Finding the biaxial strain in the (001) plane that gives Ga3InAs4 (Amm2) a set volume per atom

Tblite calculations with GFN1-xTB guide the search. The target is a volume per atom of 25.12 Å³ for Ga3InAs4 (Amm2), within 0.04 Å³. We vary the biaxial strain in the (001) plane. Only a fixed set of settings is available: 0, +1.5, +3 and +4.5 %.

The first run, at +1.5 %, gives 24.63 Å³. Our current result is too low. Because stretching a crystal usually gives it more volume, we choose +3 % next. That run gives 24.89 Å³.

The linear estimate from the last two runs is about +4.3 %. The nearest setting we can use is +4.5 %. The result is 25.11 Å³. This is close enough. We end the search here.

The table lists every run above in the order it was made.

\begin{tabular}{lr}
\hline
strain (\%) & volume per atom (Å³) \\
\hline
1.5 & 24.63 \\
3 & 24.89 \\
4.5 & 25.11 \\
\hline
\end{tabular}